# Locating a required maximum zone-centre phonon frequency without LO shift among elemental crystals

Among 9 elemental crystals, one is sought whose maximum zone-centre phonon frequency without LO shift lies within 50 cm⁻¹ of 231 cm⁻¹. Each candidate is calculated in turn with LDA in GPAW 26.7.0.

Earlier calculations give the following values of bulk modulus for the candidates.

| candidate | structure | bulk modulus (GPa) |
|---|---|---|
| C | diamond | 472.0 |
| Ge | diamond | 73.2 |
| C | R-3m | 171.4 |
| Te | P3_121 | 42.0 |
| Al | P6_3/mmc | 83.6 |
| Si | diamond | 96.7 |
| Te | P3_221 | 41.5 |
| Ti | P6/mmm | 129.7 |
| Se | P3_121 | 39.9 |

Within elemental crystals, the bulk modulus and the maximum zone-centre phonon frequency without LO shift have so far tended to rise together, those with a higher bulk modulus mostly having a higher maximum zone-centre phonon frequency without LO shift. This informs the selection. The calculation of Si, as first candidate, yields 514 cm⁻¹. The result exceeds the target. The next candidate therefore has a lower bulk modulus: Se (39.9 GPa), which gives 198 cm⁻¹. This is the crystal that was sought, and the search ends.